# WMoS4 (P-6m2): adjusting biaxial strain in the (0001) plane to reach a given minimum direct gap

The aim is to find the biaxial strain in the (0001) plane at which WMoS4 (P-6m2) has a minimum direct gap of 1.39 eV to within 0.03 eV, using PBE+D3(BJ) in VASP. The settings open to us are limited to -3, -1.5, 0, +1.5 and +3 %.

At 0 % the result is 1.55 eV. That is too high, and one run does not show which way to go, so we tried +3 % next, which gives 1.23 eV. From the last two runs, a linear estimate gives roughly +1.5 %. The run at +1.5 %, the closest available, yields 1.38 eV. That is within the tolerance of the target, so the search stops here.